Searching crystals of three elements for a target density

The target is a density of 8.355 g/cm³, with a tolerance of 0.200 g/cm³, among 10 crystals of three elements. Each candidate is calculated in turn with MACE-MPA-0 in MACE 0.3.16. For each candidate, the table gives the mean atomic mass, which is known beforehand.

```
candidate  structure  mean atomic mass (u)
SiSn3C4        P-43m                    54
CuPbO2        P4/mmm                    76
Ca2MgO3        P-3m1                    25
Ga2InN3         P3m1                    49
NiMoP          P-62m                    62
TiVAs         P4/nmm                    58
Na2Mg5Sn3     I4/mmm                    52
Al4AsP3        I-42m                    34
Mo5SiB2       I4/mcm                    66
NaVS2          P-3m1                    35
```

Within crystals of three elements, earlier results point to a higher density for those with a higher mean atomic mass, in most cases. This serves as a guide in the search. First in line is TiVAs, with a density of 6.241 g/cm³. Too low. The search turns to CuPbO2, whose mean atomic mass of 76 u is higher, and finds 8.845 g/cm³. Too high. The search turns to Mo5SiB2, whose mean atomic mass of 66 u is lower, and finds 8.734 g/cm³. With the result too high, NiMoP follows, having a lower mean atomic mass of 62 u. It gives 7.958 g/cm³. Search result: no match. Based on the results so far and the rule that guided the search, the wanted crystal should have a mean atomic mass between 62 u and 66 u, but none of the untried candidates falls in that range. The closest value came from Mo5SiB2, at 8.734 g/cm³.